The goal is to find, among 13 crystals that contain aluminium, one with a minimum optical phonon frequency of 155.1 cm⁻¹ to within 6.0 cm⁻¹. We compute the minimum optical phonon frequency candidate by candidate, using r2SCAN in VASP.

The table gives the mean atomic mass for all the candidates, known beforehand.

| candidate | structure | mean atomic mass (u) |
|---|---|---|
| YAlIn2N4 | Cmmm | 50 |
| AlInSbAs | P3m1 | 85 |
| Al2PN | Pmc2_1 | 25 |
| Al3InN4 | P3m1 | 31 |
| VAlO4 | Cmcm | 24 |
| Ti3AlC | Pm-3m | 37 |
| Al2SbP | R3m | 52 |
| AlIn2AsN2 | P3m1 | 60 |
| Al4Sb2AsP | P3m1 | 57 |
| GaAl3N4 | P3m1 | 26 |
| MnAlCu2 | Heusler | 52 |
| Al3Pt5 | Cmmm | 132 |
| Al2Ga2SbAs3 | Pm | 67 |

Here is what guides the choice: among crystals that contain aluminium, a higher mean atomic mass mostly goes with a lower minimum optical phonon frequency, going by earlier results. The first candidate is YAlIn2N4, and it gives 66.8 cm⁻¹. Below the target. Next is VAlO4, whose mean atomic mass is lower at 24 u, giving 187.0 cm⁻¹. Taking a straight line through the last two results, the target lands at a mean atomic mass near 31 u, so we try Al3InN4, at 31 u, and get 99.2 cm⁻¹. A linear estimate from the last two results suggests a mean atomic mass of roughly 27 u. The nearest remaining candidate is GaAl3N4, with 26 u, and it gives 138.7 cm⁻¹. The result lies below the target. The next candidate therefore has a lower mean atomic mass, namely Al2PN at 25 u, and gives 149.8 cm⁻¹. This is the crystal that meets 155.1 cm⁻¹, and we stop.